Using r2SCAN in the unnamed plane-wave code, we look for the strain along [110] under uniaxial stress at which KCdSb (P4/nmm) reaches a transverse strain of 0.47 %, allowing a deviation of 0.04 %. Runs exist for -1.5, -0.75, +0.75 and +1.5 % and for no other settings, so the question has to be answered on this grid.

The first run, at +0.75 %, gives -0.21 %.
Our current result is too low. We know from physics that a crystal that is stretched in one direction usually shrinks across it. This points to -0.75 % as the next setting, and the calculation gives 0.22 %.
A linear estimate based on the last two runs places the target at roughly -1.62 %. At -1.5 %, the closest setting we can use, the result is 0.45 %.
This agrees with the target within the tolerance, which concludes the search.